Tuning NbS (NiAs type) to a target density by way of the biaxial strain in the (0001) plane

For NbS (NiAs type), the biaxial strain in the (0001) plane is varied until the density is 6.748 g/cm³ within 0.010 g/cm³. Each run is a PBEsol calculation in SIESTA 5.4.2. We can run at 0, +1, +2 and +3 %, nothing in between.

First run at 0 % gives 6.834 g/cm³.
Stretching a crystal usually lowers its density. With the current value too high, that points to +1 %, which gives 6.751 g/cm³.
Target reached within the tolerance after two runs, so no further runs are needed.